Among 10 films with (11-20) faces, the search is for one with a band gap of 1.771 eV within 0.100 eV, using HSE06 calculations in VASP 6.6.1, one candidate at a time. Listed below is the mean nearest-neighbour distance of every candidate, as obtained in earlier calculations.

```
candidate         crystal structure    film  mean nearest-neighbour distance (Å)
SrZn2P2(11-20)                P-3m1   6.1 Å                                2.518
Ga4CdSb4S(11-20)                R3m   6.4 Å                                2.561
MgS(11-20)                 wurtzite   6.0 Å                                2.384
AlInAs2(11-20)                 P3m1  12.4 Å                                2.489
AlCdAsSe(11-20)                 R3m   8.2 Å                                2.459
AlBPN(11-20)                   P3m1   9.5 Å                                1.712
MgSnPbSe3(11-20)               P3m1   4.1 Å                                2.674
Ge2TeSe(11-20)                  R3m   4.1 Å                                2.621
GaSiO3(11-20)                 P-31m   7.0 Å                                1.744
ZnAlAsSe(11-20)                 R3m   4.0 Å                                2.382
```

Earlier results for films with (11-20) faces show that those with a larger mean nearest-neighbour distance mostly have a smaller band gap, and this guides the choice. Starting with GaSiO3(11-20), the calculation gives 4.681 eV. With the result too high, Ga4CdSb4S(11-20) is chosen for its larger mean nearest-neighbour distance of 2.561 Å. It yields 0.894 eV. According to a straight line through the last two points, a mean nearest-neighbour distance of about 2.372 Å should meet the target. The closest remaining choice, ZnAlAsSe(11-20) at 2.382 Å, gives 3.357 eV. Drawing a straight line through the two latest results gives a mean nearest-neighbour distance of about 2.497 Å. Among the remaining crystals, AlInAs2(11-20) (2.489 Å) is nearest, with a result of 1.781 eV. Thus the crystal being looked for is found after four runs.